Among 9 crystals that contain silicon, one with a transverse speed of sound of 2.45 km/s, within 0.09 km/s, is sought. The transverse speed of sound is calculated for one candidate after another with SevenNet-0 in SevenNet 0.13.0.

For every candidate, the mean atomic mass is already available, as listed below.

| candidate | structure | mean atomic mass (u) |
|---|---|---|
| VNiSiGe | Pm | 53 |
| SiGeSn2O8 | Cmm2 | 39 |
| Ni4Si3Ge | P2_1/m | 49 |
| SiGeSn2O8 | C2/m | 39 |
| Si5Ge3Sn2 | Cm | 60 |
| Ag2HgSiTe2SeO | Cm | 99 |
| Ti2Si3C5 | P3m1 | 24 |
| ZnSiO3 | Ibam | 28 |
| SiSn | Imm2 | 73 |

Earlier results for crystals that contain silicon show that a higher mean atomic mass mostly goes with a lower transverse speed of sound. This is used to guide the choice. Ag2HgSiTe2SeO is calculated first and yields 1.09 km/s. As the value is too low, SiSn is calculated next, its mean atomic mass being lower at 73 u. The result is 1.94 km/s. A mean atomic mass of about 57 u is estimated for the target by a straight line through the last two points. Si5Ge3Sn2, with 60 u, comes nearest and yields 2.26 km/s. From a linear estimate through the last two results, the target corresponds to a mean atomic mass of about 52 u. The closest remaining candidate is VNiSiGe, with 53 u, which yields 2.73 km/s. No crystal was found. To reach 2.45 km/s, a mean atomic mass between 53 u and 60 u would be required according to the results and the search rule, and no untried candidate has one. The value for Si5Ge3Sn2, 2.26 km/s, came closest.